## Searching crystals that contain aluminium for a crystal with a given minimum direct gap

We search 13 crystals that contain aluminium for one with a minimum direct gap of 1.5 eV, within 0.1 eV, and calculate the minimum direct gap with r2SCAN in VASP for one candidate at a time. All structures have already been relaxed with PBEsol, and we use them as they are. For every candidate, the mean atomic mass is known in advance. The table lists it.

```
candidate                  mean atomic mass (u)
Y3Sc2Al3N8 (Cm)                            34.4
AlIn3Sb2As2 (Pm)                           95.6
YScAl2In2N6 (P3m1)                         41.8
AlGaIn2Se6 (Cm)                            80.0
LaAlO3 (cubic perovskite)                  42.8
Al2GaInN4 (P4/mmm)                         36.8
ScAl2InN4 (P4/mmm)                         33.7
Al2GaInO6 (Cm)                             33.5
Al3SbAsP (Imm2)                            51.4
ZnAlInO4 (R3m)                             38.7
Al2GaInP4 (R3m)                            45.3
ScAl5N6 (P3m1)                             22.0
CaZrAl2O6 (P4/mmm)                         28.1
```

Among crystals that contain aluminium, a higher mean atomic mass mostly goes with a smaller minimum direct gap, according to earlier results. The search uses this to pick candidates.

1. Our first calculation, for Al2GaInN4, yields a minimum direct gap of 3.0 eV.
2. We are above the target and move to a higher mean atomic mass: Al3SbAsP, at 51.4 u, yields 1.5 eV.

The result identifies this crystal as the one sought, which completes the search.